### Tuning the mean nearest-neighbour distance of InCuAu2Sn (P3m1) by biaxial strain in the (11-20) plane

Which biaxial strain in the (11-20) plane gives InCuAu2Sn (P3m1) a mean nearest-neighbour distance of 2.66 Å? The tolerance is 0.01 Å. Runs with r2SCAN in VASP settle this. Each run must use one of the settings -4.5, -3, -1.5 and 0 %.

A first calculation at 0 % yields 2.72 Å. The result up to now is too high. The relevant fact is that stretching a crystal usually moves its atoms apart. This points toward −3 %. At −3 % the value is 2.68 Å. By a linear estimate, the target lies near −4.5 %. The next run uses −4.5 %, which is nearest. It gives 2.66 Å. This is close enough to the target. No further runs are needed.